It was to be determined which of 12 crystals of space group C2 has a minimum direct gap of 5.28 eV within 0.20 eV. Candidates were calculated one after the other using GPAW at the PBE0@PBE level. The crystal structures had been relaxed beforehand with PBEsol.

The mean atomic mass, already known for each candidate, is listed in the following table.

| candidate | mean atomic mass (u) |
|---|---|
| LaYSi2O7 | 36.0 |
| Nb2ZnCdS7 | 53.5 |
| BPO4 | 17.6 |
| Li2TaNbO6 | 38.4 |
| Li4SiCS6 | 21.7 |
| Zr2HfO6 | 50.8 |
| MgAl2Se2S2 | 42.9 |
| MgGa2Se2S2 | 55.1 |
| SiGeO4 | 27.5 |
| CdHg2S3 | 101.6 |
| Si3Ge3N8 | 29.6 |
| MgIn2Se2S2 | 68.0 |

The selection is guided by earlier results for crystals of space group C2, in which a higher mean atomic mass mostly went with a smaller minimum direct gap. For Nb2ZnCdS7, calculated first, the result was 2.29 eV. The value falls short of the target. Accordingly, BPO4, whose mean atomic mass is lower at 17.6 u, was calculated next and yielded 6.74 eV. A linear estimate from the last two results indicated a mean atomic mass of about 29.4 u. The nearest remaining candidate, Si3Ge3N8 (29.6 u), yielded 5.32 eV. This crystal meets the tolerance and is recorded as the result of the search, which required three runs.